# Finding the biaxial strain in the (001) plane at which PbTe (rock salt) reaches a set volume per atom

For PbTe (rock salt), the biaxial strain in the (001) plane is sought that brings the volume per atom to 33.34 Å³, within 0.10 Å³, using LDA calculations in CP2K 2026.2. No setting other than -2, -1, 0, +1 and +2 % can be run.

Run one, at 0 %: 32.08 Å³. The current value is too low, and stretching a crystal usually gives it more volume. This points to +2 % as the next setting. It gives 33.33 Å³. The value falls within the tolerance, and no further runs are needed.